Find one of 12 crystals of space group Imm2 that contain boron whose longitudinal speed of sound is 4.7 km/s, within 0.2 km/s. You compute the candidates one after another using PET-MAD-S 1.6 in UPET. The table below lists the mean atomic mass of every candidate, which is already known.

```
candidate   mean atomic mass (u)
B3SbAs2                     50.7
B3SbP2                      36.0
InB2Sb3                     83.6
GaB2P3                      30.7
In2MoB2                     69.4
Al6BAs6P                    46.7
Ga2BP3                      40.5
AlGaBP3                     33.4
Al3B2As3P2                  38.9
B5SbP4                      30.0
GaInBSb3                    93.4
In2BAsN2                    57.2
```

For crystals of space group Imm2 that contain boron, previous calculations show that mean atomic mass and longitudinal speed of sound mostly move in opposite directions. A higher mean atomic mass thus points to a lower longitudinal speed of sound, and we choose accordingly.

B5SbP4 comes first, with a longitudinal speed of sound of 9.4 km/s.

To bring the value down, you take GaInBSb3, with a higher mean atomic mass (93.4 u), and obtain 4.1 km/s.

A straight line through the two latest results reaches the target at a mean atomic mass of about 86.2 u. The best match left is InB2Sb3 (83.6 u), and it yields 4.7 km/s.

The value is close enough to 4.7 km/s, so this crystal is the answer.